The task is to find the biaxial strain in the (001) plane giving Ba2HfSe2S2 (I4/mmm) a minimum optical phonon frequency of 32 cm⁻¹, to within 1 cm⁻¹. Runs are done with PET-OMat-S in UPET 0.3.1. The available settings are limited to -1.2, 0, +1.2 and +2.4 %.

Run 1 at 0 % gives 54 cm⁻¹. Too high. One point gives no direction, so the second run is at -1.2 %, giving 58 cm⁻¹. That step increased the distance to the target. The next run, at +1.2 % on the other side, gives 46 cm⁻¹. The last step went the right way but not far enough, so the next run is at +2.4 %, further on. It gives 32 cm⁻¹. This is within tolerance of the target, so the search ends.

Each run from this report appears below in the sequence in which it was made.

| strain (%) | min. optical phonon at Γ (cm⁻¹) |
|---|---|
| 0 | 54 |
| -1.2 | 58 |
| 1.2 | 46 |
| 2.4 | 32 |